## Finding the biaxial strain in the (0001) plane at which PtRh (R-3m) reaches a set minimum optical phonon frequency

For PtRh (R-3m), find the biaxial strain in the (0001) plane at which the minimum optical phonon frequency comes to 124 cm⁻¹ within 1 cm⁻¹. Each run is a calculation with PET-MAD-S 1.6 in UPET 0.3.1. Results can be obtained for -1.6, -0.8, 0, +0.8 and +1.6 %, and for no other settings.

A first calculation at 0 % yields 129 cm⁻¹. Since the value is too high and a single run gives no direction, a second run follows at -0.8 %, with 127 cm⁻¹. Next comes -1.6 %, the available setting nearest to -2.00 %, where a straight line through the last two runs reaches the target. It gives 124 cm⁻¹. Since this lies within the tolerance of the target value, no further runs are needed.